The aim is to find the share of S replaced by P at which the bulk modulus of LaS (rock salt) reaches 90.77 GPa, within 0.60 GPa. This is determined by a series of PBEsol calculations in VASP 6.6.1. Within this study, a crystal can be evaluated at 0, 25, 50, 75 and 100 % only.

The first run, at 75 %, gives 82.68 GPa. The result lies below the target. To establish which way to proceed, the calculation is repeated at 25 %, with the result 87.98 GPa. Although the change was in the right direction, the target was not reached. Continuing to 0 % yields 90.58 GPa. This is within the tolerance around the target, and no further runs are needed. The search required three runs in total.